Question: at which biaxial strain in the (001) plane does the density of FePt (P4/mmm) reach 15.790 g/cm³, within 0.010 g/cm³? Calculations with LDA in GPAW are used to find out. The available settings are 0, +0.5, +1 and +1.5 %, and no others can be run.

First run at 0 %: 16.028 g/cm³.

Current value too high. As stretching a crystal usually lowers its density, +1 % is the setting to try now. It gives 15.870 g/cm³.

Drawing a straight line through the two latest results points to roughly +1.51 %. At +1.5 %, the nearest setting, the value is 15.796 g/cm³.

Target reached, and the search ends after three runs.

In the order they were carried out, the runs were as follows.

| strain (%) | density (g/cm³) |
|---|---|
| 0 | 16.028 |
| 1 | 15.870 |
| 1.5 | 15.796 |